# Strain along [11-20] under uniaxial stress and the volume per atom of MgZnO2 (R-3m)

For MgZnO2 (R-3m), the aim is a volume per atom of 9.580 Å³ within 0.010 Å³, reached by varying the strain along [11-20] under uniaxial stress. The runs use r2SCAN in the unnamed code. Runs can be carried out at -1.5, 0, +1.5 and +3 %, and at no other setting.

The first run, at -1.5 %, gives 9.438 Å³. It is known that stretching a crystal usually gives it more volume. As the result so far is too low, the search moves to 0 %, where the value is 9.508 Å³. By a linear estimate through the last two points, the target lies at about +1.5 %. The next run therefore uses +1.5 % and gives 9.579 Å³. The target of 9.580 Å³ is thereby met within the tolerance, and the search ends after three runs.